Which of 11 crystals of the CsCl type has a band gap of 2.10 eV, to within 0.20 eV? The band gap is obtained candidate by candidate from PBE+D3(BJ) calculations in the unnamed code.

The volume per atom of every candidate is known from earlier calculations and is given in the following table.

<table>
<tr><th>candidate</th><th>volume per atom (Å³)</th></tr>
<tr><td>ZnCu</td><td>12.34</td></tr>
<tr><td>CsCl</td><td>35.04</td></tr>
<tr><td>AlNi</td><td>11.67</td></tr>
<tr><td>AlFe</td><td>11.44</td></tr>
<tr><td>CsBr</td><td>39.83</td></tr>
<tr><td>TlCl</td><td>30.06</td></tr>
<tr><td>KI</td><td>38.02</td></tr>
<tr><td>CsI</td><td>47.62</td></tr>
<tr><td>NaCl</td><td>20.26</td></tr>
<tr><td>TiAl</td><td>15.48</td></tr>
<tr><td>GaCo</td><td>11.57</td></tr>
</table>

Earlier results for crystals of the CsCl type show that those with a larger volume per atom mostly have a larger band gap. This trend guides the choice of candidates.

ZnCu is taken first and gives 0.00 eV. Since the result is too low, TlCl is chosen next for its larger volume per atom (30.06 Å³). Its calculation yields 2.23 eV. The result matches the target of 2.10 eV within the tolerance, so this is the crystal that was looked for.